To find the pressure that gives IrMoO6 (P4/mmm) a lattice parameter a of 3.766 Å within 0.005 Å, I ran PBE calculations in CP2K. Settings other than 0, 5, 10 and 20 GPa cannot be run.

At 0 GPa, the first run gives 3.794 Å. The value so far is too high. Since pressure usually shortens the lattice parameters, the next run was 10 GPa, which gave 3.737 Å. The linear estimate from the last two runs is about 4.9 GPa. The closest setting available is 5 GPa, giving 3.764 Å. This lies within the tolerance of the target, which ends the search.